A crystal among crystals of space group P-43m with the target minimum optical phonon frequency

To find which of 11 crystals of space group P-43m has a minimum optical phonon frequency within 4.0 cm⁻¹ of 264.5 cm⁻¹, I calculated the candidates in turn with r2SCAN, using VASP. I already had the mean atomic mass for all of them:

```
candidate  mean atomic mass (u)
Al4Sb3N                   60.90
Ga3InP4                   55.99
In3BN4                    51.41
Ge5Sn3                    89.91
Al4AsP3                   34.47
Sn5C3                     78.70
Hg4Se3S                  133.92
Si3Sn5                    84.73
Si5C3                     22.06
Ga3InAs4                  77.96
Ga3InSb4                 101.38
```

From what we already know about crystals of space group P-43m, a lower minimum optical phonon frequency usually comes with a higher mean atomic mass. That guided the next pick. For Si3Sn5, my first calculation, I got 55.1 cm⁻¹. Too low. Next I took Si5C3, whose mean atomic mass is lower (22.06 u), and got 263.9 cm⁻¹. So this one fits, and I did not need to look further.